Here we search 12 crystals that contain tantalum for a formation energy of −2.521 eV/atom, to within 0.100 eV/atom. Each candidate is calculated in turn with PBE, using VASP.

Earlier calculations already give the mean nearest-neighbour distance of each candidate:

```
candidate,mean nearest-neighbour distance (Å)
TiTaAl6 (P4/mmm),2.72
RbTaO3 (Amm2),2.13
TaNbWC3 (Imm2),2.21
TaNb3C2N2 (R-3m),2.22
ZrTaSi2 (Amm2),2.65
TiTaSi2 (Pmm2),2.60
KScTaAlO6 (P4mm),2.04
TaNb4N5 (R-3m),2.20
Ta2Co3Ag (R-3m),2.58
TaAgRu2 (Heusler),2.73
ZrTa2C3 (C2/c),2.25
Ta2NbMo2C5 (I4/mmm),2.20
```

In earlier results for crystals that contain tantalum, a higher formation energy mostly came with a larger mean nearest-neighbour distance, so the mean nearest-neighbour distance serves as a guide.

For the first candidate, KScTaAlO6, the calculated formation energy is −2.757 eV/atom.

That is too low, so a crystal with a larger mean nearest-neighbour distance is next: RbTaO3, whose mean nearest-neighbour distance is 2.13 Å. It gives −2.581 eV/atom.

This is the crystal we were looking for, found after two runs.